At which biaxial strain in the (100) plane does the band gap of YSc2AlN4 (C2/m) reach 0.292 eV, within 0.020 eV? LDA calculations in CP2K 2026.2 are used to find out. Lattice parameters and atomic positions were fixed at the values from a PBE relaxation. Runs are available only at -1, 0, +1 and +2 %.

The first run, at 0 %, gives 0.245 eV. Since the result lies below the target and the direction of change is not yet known, a second run follows at +2 %: 0.334 eV.

A straight line through the last two runs reaches the target at about +1.1 %. The nearest available setting, +1 %, gives 0.323 eV. The search ends without a match. Results for 0 % and +1 %, adjacent settings, lie on either side of 0.292 eV, both outside the tolerance. The nearest is +1 % at 0.323 eV. Interpolating linearly gives about +0.6 %.